**CdSb (Pbca): finding the biaxial strain in the (001) plane that gives the wanted in-plane stress**

We look for the biaxial strain in the (001) plane at which the in-plane stress of CdSb (Pbca) reaches 1.119 GPa, within 0.100 GPa, and answer this with MACE-MPA-0+D3(BJ) calculations in MACE 0.3.16. We restrict the search to -1.5, -0.75, +0.75 and +1.5 %, since the setup allows runs at these settings only.

We begin with a run at -1.5 %, which gives -1.165 GPa. The current value is too low, and more stretching needs more tensile stress. The next run therefore uses +0.75 % and returns 0.567 GPa. Drawing a straight line through the last two results, we expect the target at about +1.47 %. The closest setting we can use is +1.5 %, which gives 1.106 GPa. The value is close enough to 1.119 GPa, so no further runs follow.